The biaxial strain in the (010) plane at which PbF2 (Pnma) reaches a desired in-plane stress

We look for the biaxial strain in the (010) plane that brings the in-plane stress of PbF2 (Pnma) to -0.39 GPa, within 0.08 GPa, using PBEsol calculations in the unnamed code. Only the settings -1, -0.5, +0.5 and +1 % are available for calculation.

At +1 %, the calculation returns 0.73 GPa. So far the result is too high, and physics points the way: more stretching needs more tensile stress. The search therefore tries -0.5 % and obtains -0.40 GPa. That meets the target of -0.39 GPa within the tolerance, so no further runs are needed. Between the runs, an interpolation puts the exact target of -0.39 GPa at about -0.487 %.